## Setting pressure to reach a chosen change in volume per atom in KYMgN2 (P-4m2)

The change in volume per atom of KYMgN2 (P-4m2) is to be brought to -2.7 %, within 0.3 %, by adjusting the pressure. All runs use PBEsol in Quantum ESPRESSO. The admissible settings are limited to 1, 2, 3 and 4 GPa.

A first calculation is made at 2 GPa, with the result -4.8 %. The value falls short of the target, and one run alone does not indicate the direction of change. A second run at 3 GPa yields -6.7 %. The straight line through the previous two results meets the target at about 0.9 GPa. Taking the nearest available setting, 1 GPa, the value obtained is -2.5 %. This meets the target within the tolerance. The search concludes after three runs.